Calculations with PET-MAD-S 1.6 in UPET 0.3.1 are used to find the strain along [100] under uniaxial stress that brings the volume per atom of RbCdGeAs2 (P-1) to 27.571 Å³, within 0.030 Å³. Calculations are available only at the following settings: -3.6, -2.4, -1.2 and 0 %.

The first run, at 0 %, gives 27.995 Å³. The result is too high, and because stretching a crystal usually gives it more volume, the next setting is -1.2 %. It yields 27.792 Å³. A straight line through the two latest runs gives about -2.5 %. Rounded to the nearest setting, -2.4 %, the run yields 27.589 Å³. The result meets the target of 27.571 Å³ within the tolerance, so no further run is needed. The search took three runs.

The table lists each of these runs in sequence.

| strain (%) | volume per atom (Å³) |
|---|---|
| 0 | 27.995 |
| -1.2 | 27.792 |
| -2.4 | 27.589 |